At which pressure does the volume per atom of Cs2TiCl6 (Fm-3m) reach 26.66 Å³, within 0.30 Å³? This was determined by PBEsol calculations in VASP. Runs can be carried out at 0, 1.5, 3, 4.5 and 6 GPa and at no other settings.

The search begins at 0 GPa, where the result is 29.28 Å³. The result up to this point is too high. Given that pressure lowers the volume per atom, the setting 1.5 GPa is taken next, and it gives 26.71 Å³. The search ends at 1.5 GPa, where the value of 26.71 Å³ meets the target. In total, two runs were needed.